## Worked example: the biaxial strain in the (0001) plane at which PtSnSeS3 (P3m1) reaches a given density

We wish to know the biaxial strain in the (0001) plane at which the density of PtSnSeS3 (P3m1) comes to 6.346 g/cm³, give or take 0.007 g/cm³. Calculations with PBE+D3(BJ), carried out in VASP 6.6.1, will settle the question. Runs are available at -0.8, 0, +0.8 and +1.6 % only, so the answer must be sought among these settings.

A first calculation at 0 % yields 6.394 g/cm³. As the current value is too high and stretching a crystal usually lowers its density, the search moves to +1.6 %. This gives 6.304 g/cm³. A linear estimate from the last two runs puts the target at roughly +0.85 %. The nearest setting we can use is +0.8 %, and there the result is 6.348 g/cm³. This lies within the tolerance, so we are finished after three runs.